Calculations with RPBE in SIESTA determine the maximum zone-centre phonon frequency without LO shift of 8 crystals that contain lanthanum, one at a time, until one comes to 394.66 cm⁻¹, within 10.00 cm⁻¹.

Earlier calculations provide the mean nearest-neighbour distance of all candidates. They are listed here.

<table>
<tr><th>candidate</th><th>structure</th><th>mean nearest-neighbour distance (Å)</th></tr>
<tr><td>Ba2LaNbO6</td><td>Fm-3m</td><td>2.2806</td></tr>
<tr><td>LaAl4</td><td>I4/mmm</td><td>2.7710</td></tr>
<tr><td>La2SO2</td><td>P-3m1</td><td>2.5728</td></tr>
<tr><td>LaP</td><td>rock salt</td><td>3.0533</td></tr>
<tr><td>LaSc3O6</td><td>R3</td><td>2.1234</td></tr>
<tr><td>CsLaNF</td><td>R3m</td><td>2.7217</td></tr>
<tr><td>LiLa2Rh2</td><td>P4/mbm</td><td>2.9581</td></tr>
<tr><td>Cs2LaTlCl6</td><td>Fm-3m</td><td>3.1109</td></tr>
</table>

Earlier results for crystals that contain lanthanum show that those with a larger mean nearest-neighbour distance mostly have a lower maximum zone-centre phonon frequency without LO shift. This trend guided the choice of candidates.

LiLa2Rh2 comes first and gives a maximum zone-centre phonon frequency without LO shift of 301.75 cm⁻¹.

With the value too low, the next candidate is CsLaNF, with a smaller mean nearest-neighbour distance (2.7217 Å). It yields 397.52 cm⁻¹.

The crystal matches the target of 394.66 cm⁻¹. The search ends after two runs.